Selection of a crystal by shear modulus from crystals of space group P4/m

The task was to identify which of 8 crystals of space group P4/m has a shear modulus of 77.3 GPa within 1.0 GPa. The shear modulus was computed successively for individual candidates with PET-OMat-S in UPET 0.3.1.

The volume per atom of each candidate, known from earlier calculations, is listed in the following table.

<table>
<tr><th>candidate</th><th>volume per atom (Å³)</th></tr>
<tr><td>Li2TaSbO6</td><td>11.53</td></tr>
<tr><td>Li2TaPO6</td><td>9.69</td></tr>
<tr><td>Mg4CoNiIr10B4</td><td>12.91</td></tr>
<tr><td>Al5CoRh4</td><td>13.15</td></tr>
<tr><td>Li2TaAsO6</td><td>10.51</td></tr>
<tr><td>Li2VSbO6</td><td>10.68</td></tr>
<tr><td>Ta2Ga3</td><td>16.50</td></tr>
<tr><td>Ta2Al3</td><td>16.48</td></tr>
</table>

The choice of candidates was guided by earlier results for crystals of space group P4/m, in which a larger volume per atom mostly goes with a lower shear modulus.

The calculation for Li2TaAsO6, taken first, gives 111.4 GPa.

With the value above the target, the search moved to Ta2Al3, a crystal with a larger volume per atom (16.48 Å³), which gives 77.9 GPa.

As this value matches the target within the tolerance, the search ends with this crystal, after two runs in total.